Which biaxial strain in the (0001) plane gives SiSe2 (P3_121) a band gap of 3.092 eV, within 0.007 eV? To find out, we ran PBE0 calculations in VASP 6.6.1 at several settings. These calculations start from structures that had previously been relaxed with PBEsol. We were able to run the calculations at -1, -0.5, 0, +0.5 and +1 %, and at no other settings.

We begin at 0 %, which yields 3.041 eV. The value is below the target. Since one run alone does not indicate the direction, we try -0.5 %, which gives 3.006 eV. Drawing a straight line through the two most recent points gives roughly +0.73 % for the target. The closest setting we can use is +0.5 %, and it yields 3.074 eV. The last step went the right way but not far enough, so the next run is at +1 %, further on. It gives 3.107 eV. No setting among those available is within the tolerance. The results for the neighbouring settings +0.5 % and +1 % enclose the target of 3.092 eV, and the nearer one is +1 % with 3.107 eV. If the result varies linearly between them, the target corresponds to about +0.77 %.

For reference, every run from the preceding steps is collected here in chronological order.

| strain (%) | band gap (eV) |
|---|---|
| 0 | 3.041 |
| -0.5 | 3.006 |
| 0.5 | 3.074 |
| 1 | 3.107 |